### Density of Au5Sn (R32) as a function of strain along [0001] under uniaxial stress

The aim is to find the strain along [0001] under uniaxial stress at which Au5Sn (R32) has a density of 16.689 g/cm³ to within 0.008 g/cm³. Each run is a HISS calculation in the unnamed plane-wave code. Runs are restricted to -0.75, 0, +0.75 and +1.5 %, with no intermediate settings possible.

The search begins at 0 %, with a result of 16.707 g/cm³. The value so far is too high. Since stretching a crystal usually lowers its density, the next run uses +1.5 %, which gives 16.622 g/cm³. The results at 0 % and +1.5 % bracket the target. A run at +0.75 %, in between, yields 16.667 g/cm³. No setting meets the target. Adjacent settings 0 % and +0.75 % give results on either side of 16.689 g/cm³, neither within the tolerance. With 16.707 g/cm³, 0 % is the closer of the two. A linear estimate between them places the target at about +0.34 %.